## Search among crystals that contain magnesium for a given minimum direct gap

Target minimum direct gap: 5.23 eV, within 0.20 eV. Candidates: 10 crystals that contain magnesium. Calculated one by one, HSE06, VASP. Geometry came from an earlier relaxation with PBEsol, not with the method used here.

Candidates and their mean atomic mass, known in advance:

```
candidate   structure  mean atomic mass (u)
MgTiO3           P4mm                  24.0
Mg2ZrTiO6       Fm-3m                  28.4
CaMg2N2         P-3m1                  23.3
Mg2GeO4         I-42d                  26.5
MgO          wurtzite                  20.2
Mg2Cd2HgS5        R3m                  63.4
Mg2SbCl           R3m                  51.5
Mg3P2           P-3m1                  27.0
MgHgTe2          P3m1                 120.0
MgTe        rock salt                  76.0
```

For crystals that contain magnesium, a higher mean atomic mass mostly goes with a smaller minimum direct gap. That is from earlier results. We use it to pick the next candidate. First candidate: MgTe. Minimum direct gap: 3.06 eV. Under target, so lower mean atomic mass next. Candidate Mg3P2, mean atomic mass 27.0 u. Result: 2.62 eV. Mg3P2 moved away from the target, against the rule of thumb. So mean atomic mass is not all that counts. Search continues. Under target, so lower mean atomic mass next. Candidate MgO, mean atomic mass 20.2 u. Result: 5.09 eV. The crystal we looked for is found. The search ends.